The aim here is to find the pressure at which YNbCoAu (Amm2) has a lattice parameter b of 3.16 Å, within 0.02 Å, using MACE-MPA-0 calculations in MACE 0.3.16. The permitted settings are fixed at 0, 3, 6 and 12 GPa, and no other values can be requested.

At 3 GPa, the initial run yields 3.37 Å.

Because pressure usually shortens the lattice parameters and the current value is too high, the workflow selects 12 GPa as the next setting. It returns 3.16 Å. That is within the tolerance of the target value, and no further runs are needed.